The task is to find one of 12 crystals that contain phosphorus whose mean nearest-neighbour distance is 1.7802 Å, within 0.0400 Å. The mean nearest-neighbour distance is obtained from calculations with r2SCAN+D3(BJ) in the unnamed plane-wave code, made for a single candidate at a time.

The table below lists the mean atomic mass, already known, for each of the candidates.

| candidate | mean atomic mass (u) |
|---|---|
| Al3In3SbAs3P2 (P31m) | 69 |
| LiPO2 (P3m1) | 17 |
| Ga3AsP2 (P3m1) | 58 |
| GaB5PN5 (P3m1) | 19 |
| Ag5PS4I2 (Amm2) | 79 |
| B6Sb5P (P31m) | 59 |
| ZnP2 (Pna2_1) | 42 |
| BeCdSn2P4 (I-4) | 60 |
| Al2PN (Amm2) | 25 |
| GaB5P3N3 (Amm2) | 22 |
| In2AsP (P3m1) | 84 |
| Sb2PI (P3m1) | 100 |

In earlier results for crystals that contain phosphorus, the mean atomic mass and the mean nearest-neighbour distance have mostly risen together, so that a higher mean atomic mass points to a larger mean nearest-neighbour distance. This serves as a guide for the search.

For the first candidate, ZnP2, the mean nearest-neighbour distance is found to be 2.2233 Å. Since the result exceeds the target, we turn to a lower mean atomic mass and take LiPO2, with 17 u, which gives 1.8031 Å. With this value inside the tolerance, the crystal in question has been found.